**The mean nearest-neighbour distance of crystals of two elements and the search for a match**

Which of 12 crystals of two elements has a mean nearest-neighbour distance of 1.9827 Å, within 0.0300 Å? We calculate the mean nearest-neighbour distance for one candidate at a time, with MS-PBEl in VASP.

We already know the mean atomic mass of all candidates. Here it is.

| candidate | structure | mean atomic mass (u) |
|---|---|---|
| Co3As | Pm-3n | 63 |
| TiN | P6_3/mmc | 31 |
| HgS | zinc blende | 116 |
| MgO2 | Pa-3 | 19 |
| NbB2 | P6/mmm | 38 |
| ZnSe | rock salt | 72 |
| Ta2S5 | C2/m | 75 |
| RuMo | P-3m1 | 99 |
| NbSe | WC type | 86 |
| Al2O3 | R-3c | 20 |
| TiO2 | P4_2/mnm | 27 |
| TaB | rock salt | 96 |

Earlier results give a useful hint, at least for crystals of two elements. The mean atomic masses and mean nearest-neighbour distances mostly move together. So a candidate with a higher mean atomic mass likely has a larger mean nearest-neighbour distance.

First up is Co3As, with a mean nearest-neighbour distance of 2.3327 Å. Too high. TiO2 has a lower mean atomic mass, namely 27 u, so it comes next. It gives 1.9625 Å. This is the crystal the search was looking for.